## Matching a wanted effective electron mass within crystals that contain manganese

This section describes a search over 8 crystals that contain manganese. The target is an effective electron mass of 1.217 mₑ, with a tolerance of 0.100 mₑ, and each effective electron mass is computed with LDA in CP2K 2026.2, one candidate at a time. Before these calculations, the structures were relaxed with a different method, PBEsol.

From earlier calculations, the band gap of each candidate is already known. The values are listed below.

```json
[
  {"candidate": "MnS", "structure": "R-3m", "band gap (eV)": 0.5},
  {"candidate": "ZrTiMn2O6", "structure": "R3", "band gap (eV)": 0.4},
  {"candidate": "Mn2SeSO8", "structure": "Amm2", "band gap (eV)": 0.5},
  {"candidate": "MnCd2Te3", "structure": "Cm", "band gap (eV)": 1.1},
  {"candidate": "K2MnS2", "structure": "Ibam", "band gap (eV)": 0.8},
  {"candidate": "Cs2MnF4", "structure": "I4/mmm", "band gap (eV)": 2.4},
  {"candidate": "Mn2TeSe", "structure": "C222", "band gap (eV)": 1.0},
  {"candidate": "Na2MnF4", "structure": "I4/mmm", "band gap (eV)": 1.0}
]
```

In crystals that contain manganese, as earlier results show, the effective electron mass mostly decreases as the band gap becomes larger. This served as our guide in the search. Our first candidate, ZrTiMn2O6, gives an effective electron mass of 3.257 mₑ. Too high, so we move to a larger band gap. The candidate Mn2TeSe has 1.0 eV and gives 1.206 mₑ. This is within the tolerance of the target value, so this crystal is the one we wanted and no further candidates need to be checked.